### Search over pressure for a target lattice parameter a in SrSnO3 (Imma)

The aim here is to find the pressure at which the lattice parameter a of SrSnO3 (Imma) reaches 5.60 Å within 0.01 Å, using PET-MAD-S 1.6 calculations in UPET 0.3.1. Runs are available at 0, 2.5, 5, 7.5 and 10 GPa and at no other settings, which means the setting in question can only be one of these.

A first calculation at 0 GPa yields 5.72 Å. It is known that pressure usually shortens the lattice parameters. With the current value too high, this pointed the search toward 2.5 GPa, and the run there gave 5.68 Å. A linear estimate from the last two results places the target near 7.5 GPa. The closest setting available is 7.5 GPa, where the value is 5.63 Å. A straight line through the last two runs reaches the target at about 10.5 GPa, so the nearest available setting, 10 GPa, is taken next and gives 5.60 Å. Since the value is within the tolerance, the search ends at this run, having used four runs in total.